# Finding the strain along [11-20] under uniaxial stress that gives Si3N4 (P31c) the wanted volume per atom

Here we search for the strain along [11-20] under uniaxial stress at which the volume per atom of Si3N4 (P31c) equals 10.91 Å³ to within 0.01 Å³, using PBE in GPAW 26.7.0. The workflow supports runs at 0, +0.8, +1.6 and +2.4 % and at no other settings.

At 0 %, the first run gives 10.78 Å³. With the value too low at this point, the physics helps: stretching a crystal usually gives it more volume. Following that, the next setting is +1.6 %, which gave 10.86 Å³. Drawing a straight line through the last two results puts the target at about +2.60 %. We run at +2.4 %, the closest setting available, and get 10.91 Å³. That is inside the tolerance for a target of 10.91 Å³, so we stop after three runs.